# Screening of crystals that contain calcium for a given effective electron mass

Task: find which of 12 crystals that contain calcium has an effective electron mass of 0.73 mₑ, within 0.02 mₑ. The effective electron mass is calculated for one candidate at a time with PBEsol in VASP 6.6.1. Table of band gaps for all candidates, taken from earlier calculations:

\begin{tabular}{lr}
\hline
candidate & band gap (eV) \\
\hline
CaMg2Sb2 (P-3m1) & 0.680 \\
Ca2TaAlO6 (Fm-3m) & 3.536 \\
CaBe2N2 (I4/mcm) & 2.405 \\
CaAg2S2 (P-3m1) & 0.773 \\
Ca2TiSnO6 (R3) & 3.174 \\
CaTi2ZnO6 (P4/mmm) & 0.905 \\
SrCaTi2O6 (Imm2) & 2.158 \\
Ca4As2O (I4/mmm) & 1.091 \\
Ca5CdO6 (Cm) & 2.342 \\
CaGeH2O4 (I-42d) & 4.259 \\
CaCu2GeTe4 (I-42m) & 0.538 \\
Ca4BiAsO (Cmcm) & 0.881 \\
\hline
\end{tabular}

Earlier results for crystals that contain calcium show that those with a larger band gap mostly have a larger effective electron mass. This guides the choice of candidates.

The first candidate is CaAg2S2. Its effective electron mass comes out as 0.15 mₑ.

Since the result is below target, Ca2TaAlO6 is chosen for its larger band gap of 3.536 eV. It gives 0.73 mₑ.

This crystal meets the target, and no further candidates need to be checked.